The task is to find, among 8 crystals that contain tin, a crystal with a band gap of 2.1 eV, within 0.1 eV. We calculate the band gap for one candidate after another, with PBE in VASP.

From earlier calculations, the formation energy of each candidate is already known. The values are listed below.

```
candidate   structure  formation energy (eV/atom)
ZnSn2Te2Se      P-3m1                       -0.28
SnPbB2O6          R-3                       -1.98
Li2SnN2         P-3m1                       -0.27
Cu2PdSn         F-43m                       -0.17
LaScTiSnO6      F-43m                       -2.82
ZrGe3Sn2O9      P-3m1                       -1.44
CsSnI2Cl         Pmmm                       -1.17
NiCu5Sn2         Pmm2                       -0.02
```

Earlier results for crystals that contain tin show that those with a higher formation energy mostly have a smaller band gap. We use this to guide the choice of candidates.

1. Our starting candidate is Cu2PdSn. Its band gap turns out to be 0.0 eV.
2. Since the value is too low, the next candidate should have a lower formation energy. We take SnPbB2O6, with -1.98 eV/atom, which gives 3.1 eV.
3. A linear estimate gives a formation energy of about -1.40 eV/atom. Among the remaining candidates, ZrGe3Sn2O9 comes closest at -1.44 eV/atom. It gives 2.1 eV.

That matches the target of 2.1 eV, so this is the crystal we wanted, and the search is complete after three runs.